For VCo2MoSi2 (Pmn2_1), the biaxial strain in the (001) plane is sought at which the in-plane stress comes to 3.37 GPa (within 0.60 GPa). The runs use PET-MAD-S 1.6 in UPET 0.3.1. The accessible settings are limited to -1.5, -0.75, +0.75 and +1.5 %.

The search starts at -1.5 %, which gives -6.48 GPa.

The result so far is too low. As more stretching needs more tensile stress, the search moves to +0.75 %, which yields 3.04 GPa. This matches the target of 3.37 GPa within the tolerance, so the search ends after two runs.